Question: at which strain along [110] under uniaxial stress does the uniaxial stress of MgHg4S5 (I-4) reach 0.9 GPa, within 0.1 GPa? Answered with r2SCAN calculations in VASP. Calculations can be done at -3, -1.5, +1.5 and +3 % only.

Starting at −3 %, the result is −0.9 GPa. So far the result is too low. Because more stretching needs more tensile stress, the search moves to −1.5 %. The result there is −0.5 GPa. Drawing a straight line through the last two results gives about +3.7 %. +3 % is the nearest setting and yields 1.1 GPa. The results at −1.5 % and +3 % lie on either side of the target. +1.5 % lies between them and gives 0.5 GPa. No available setting is within the tolerance. Between the neighbouring settings +1.5 % and +3 % the result passes 0.9 GPa, but neither value is near enough. +3 % is closer and gives 1.1 GPa. Drawing a straight line between the two results gives about +2.5 % as the crossing point.